The task is to find, among 11 crystals that contain cadmium, a crystal whose heat capacity at 300 K is 24.26 J/(K·mol of atoms) within 0.05 J/(K·mol of atoms). I run PET-OMAD-S in UPET for one candidate after another.

Below is the mean atomic mass of all candidates, known before the search.

| candidate | structure | mean atomic mass (u) |
|---|---|---|
| BeCd2Te2S | I-4m2 | 86.8 |
| LiMgCdPd | F-43m | 62.5 |
| LiCdP | half-Heusler | 50.1 |
| CdSe | wurtzite | 95.7 |
| In2CdS4 | I-4 | 67.2 |
| CdAu3 | Cu3Au type | 175.8 |
| CdGeO3 | R-3 | 46.6 |
| Ga2CdTe4 | I-4 | 108.9 |
| MgCdSe2 | R3m | 73.7 |
| Ca2Mg3CdSb4 | Cm | 75.3 |
| MgCd2Te2S | I-4m2 | 89.4 |

Among crystals that contain cadmium, earlier results show that a higher mean atomic mass mostly comes with a higher heat capacity at 300 K. So I use the mean atomic mass to decide which candidate to try.

My first calculation is for CdAu3, which gives 25.61 J/(K·mol of atoms).

The result is above the target. I therefore choose Ga2CdTe4, with a lower mean atomic mass of 108.9 u, and get 24.27 J/(K·mol of atoms).

It matches the target of 24.26 J/(K·mol of atoms) within the tolerance, so this is the crystal I was looking for.